This section looks for a crystal among 10 crystals of four elements whose effective hole mass is 0.37 mₑ, within 0.03 mₑ. Candidates are calculated one after another with optB86b-vdW in VASP 6.6.1. Before these calculations, the crystal structures had been relaxed with PBEsol.

The table below lists the band gap of each candidate, taken from earlier calculations.

```
candidate    structure  band gap (eV)
KLuCdH6           P3m1           0.89
LaYAl2O6         I-42m           3.71
KCaLuH6          P-6m2           2.05
Zr2TiPb3O9          Pm           2.57
TaNbAg2O6           R3           1.66
Mg3Cd4Te6Se         Cm           1.24
ZrTiPb2O6         I4/m           2.09
KLuMgH6           P3m1           1.57
ZrGePb2O6         Amm2           2.51
Al4GaInN6           Cm           2.37
```

For crystals of four elements, earlier results suggest that the effective hole mass is mostly larger where the band gap is larger. Candidates are chosen with this in mind.

A first calculation for ZrGePb2O6 yields an effective hole mass of 0.54 mₑ. Since the value is above the target, a candidate with a smaller band gap is chosen: KCaLuH6, at 2.05 eV. Its result is 0.81 mₑ. Contrary to the rule of thumb, KCaLuH6 took the value further from the target. Clearly band gap does not decide everything, and the search continues. Since the value is above the target, a candidate with a smaller band gap is chosen: KLuMgH6, at 1.57 eV. Its result is 0.38 mₑ. This is the crystal that was looked for, so the search ends here.